At which share of Zn replaced by Mg does the volume per atom of Zn3SiO5 (P4/nmm) reach 10.761 Å³, within 0.010 Å³? Calculations with SevenNet-l3i5 in SevenNet answer this. Runs can only be done at 0, 33.3, 66.7, 83.3 and 100 %. Nothing in between is available.

A first run at 83.3 % gives a value of 10.795 Å³. Too high so far, and one run alone gives no direction. At 33.3 %, the second run yields 10.918 Å³. A straight line through the last two runs reaches the target at about 97 %. The nearest available setting is 100 %, which gives 10.760 Å³. The target of 10.761 Å³ is met within the tolerance, and the search finishes after three runs.